We search 11 crystals that contain germanium for one with a density of 6.0 g/cm³, within 0.2 g/cm³. Each candidate is calculated in turn with SevenNet-l3i5 in SevenNet 0.13.0.

The known mean atomic mass of each candidate is given in the following table.

| candidate | mean atomic mass (u) |
|---|---|
| Ti4Ni4Si3Ge (Pm) | 49 |
| LaPd2Ge2 (I4/mmm) | 99 |
| SrGeH2O4 (I-42d) | 28 |
| Si3Ge3N8 (P-6) | 30 |
| HfSiGeSnO8 (Pmmm) | 44 |
| Sr4Al3GaGe4 (P-6m2) | 66 |
| Ta3Si2Ge4 (C222) | 99 |
| ScInSiGeO7 (P1) | 34 |
| CeNi2SiGe (I4mm) | 72 |
| PdPtSiGe (Pm) | 101 |
| Si3Ge4Sn (Fmm2) | 62 |

Earlier work on crystals that contain germanium shows that their densities mostly grow with their mean atomic masses, so the mean atomic mass of a candidate is a fair guide to its density.

The search begins with ScInSiGeO7. Its calculated density is 4.4 g/cm³. Since the value is too low, we move to Ti4Ni4Si3Ge, which has a higher mean atomic mass (49 u). The result is 6.0 g/cm³. So this is the crystal that matches the target of 6.0 g/cm³, and the search ends.